We look for a crystal with a density of 4.6 g/cm³, give or take 0.1 g/cm³, among 9 crystals that contain selenium. The calculations use PBE in VASP and are done for one candidate at a time. The mean atomic mass is already known for every candidate, as listed below.

| candidate | structure | mean atomic mass (u) |
|---|---|---|
| Ca2Se | I-4m2 | 53.04 |
| TaPSe4 | F-43m | 87.97 |
| Sn3Se2S | Cmcm | 91.02 |
| BeSe2 | Ibam | 55.65 |
| MgCd2Se3 | P3m1 | 81.01 |
| BeSe2 | I4/mmm | 55.65 |
| Be2Se | CdI2 type | 32.33 |
| Zr2Pd2Se | Pmmm | 94.85 |
| Nb4GaSe8 | F-43m | 82.55 |

For crystals that contain selenium, earlier results suggest that the density tends to be higher when the mean atomic mass is higher. We let this guide the search.

Our first choice is Zr2Pd2Se, which gives 5.3 g/cm³. Since the value is too high, we look for a lower mean atomic mass. MgCd2Se3, at 81.01 u, gives 4.7 g/cm³. That matches the target of 4.6 g/cm³, and the search is complete.